The aim is to find which of 15 crystals of space group P4/mmm has a density of states near the Fermi level of 0.201 states/eV per atom, within 0.030 states/eV per atom. The density of states near the Fermi level is calculated for one candidate at a time with revTPSS in VASP. The calculations use geometries relaxed earlier with r2SCAN. The mean atomic mass is already known for every candidate and is listed below.

```
candidate   mean atomic mass (u)
Ru2SiGe                       76
K2HfMoO6                      45
MgZnS2                        38
MnCoPd6                       94
MnFe2NiPt2                   103
K2TiMoO6                      32
Al5Pt                         55
Sr2TiNbO6                     41
Mg2ZnHgO4                     47
TiAlBi2O6                     59
K2ZrMoO6                      36
NaLaPb2O6                     67
MgPbF6                        43
Hg2TeS                       140
Al6CuPt                       53
```

For crystals of space group P4/mmm, earlier results link a higher mean atomic mass with a higher density of states near the Fermi level in most cases. Candidates are picked on that basis. Starting with Al5Pt, the result is 0.388 states/eV per atom. To bring the value down, K2TiMoO6 is calculated next, with a lower mean atomic mass of 32 u. It yields 0.093 states/eV per atom. Joining the two most recent results by a straight line indicates a mean atomic mass of about 40 u. Among those left, Sr2TiNbO6 (41 u) lies nearest and gives 0.212 states/eV per atom. With this result the target of 0.201 states/eV per atom is met, and the search stops after three runs.